### Looking through films that contain nitrogen for a given ionisation energy

Of 8 films that contain nitrogen, I want the one whose ionisation energy is 2.27 eV, within 0.10 eV. Calculations with AM05 in SIESTA 5.4.2 are done for one candidate at a time. The structures used here come from earlier relaxations with PBE. For each candidate, the table below lists the band gap from earlier calculations.

```
candidate         crystal structure                    film  band gap (eV)
AlGaIn2N4(010)                   Cm                   6.7 Å           1.09
Y3Sc2InN6(010)                    –   7 Å, Y at the surface           0.67
GaAl3N4(010)                     Cm                   7.9 Å           2.46
In5AsN4(100)                   Imm2                   3.7 Å           1.37
Sc2AlIn2N5(010)                Imm2                   6.9 Å           0.90
Al2GaInN4(11-20)               P3m1                   4.9 Å           1.04
La2YSc2InN6(010)                  –  7 Å, La at the surface           0.32
Ba3BiN(10-10)              P6_3/mmc                  13.5 Å           0.61
```

Earlier results for films that contain nitrogen show that those with a larger band gap mostly have a higher ionisation energy. This guides the choice of the next candidate.

The calculation for AlGaIn2N4(010), the first candidate, gives 5.34 eV. Since the value is too high, a smaller band gap is needed. La2YSc2InN6(010) has 0.32 eV and gives 1.55 eV. A linear estimate from the last two results gives a band gap of about 0.47 eV. The closest remaining candidate is Ba3BiN(10-10) (0.61 eV). Its result is 2.32 eV. With this, the crystal that meets the target of 2.27 eV is found, and the search ends.